Adjusting the biaxial strain in the (001) plane to set the strain normal to the plane of YNiBi (half-Heusler)

In this section, the biaxial strain in the (001) plane was sought at which the strain normal to the plane of YNiBi (half-Heusler) reached 0.5 % to within 0.1 %. The runs were made with PET-OMat-S+D3(BJ) in UPET. Only the settings -2, -1, +1 and +2 % were open to calculation.

The search began at +1 %, where the value came out at -0.4 %. So far the result had been too low. It is known that a crystal that is stretched in a plane usually gets thinner across it. The search therefore moved to -2 %, and this gave 0.9 %. A straight line through the last two runs reached the target at about -1.1 %. The nearest available setting was -1 %, which gave 0.4 %. It fell within the tolerance, so the search stopped at this point.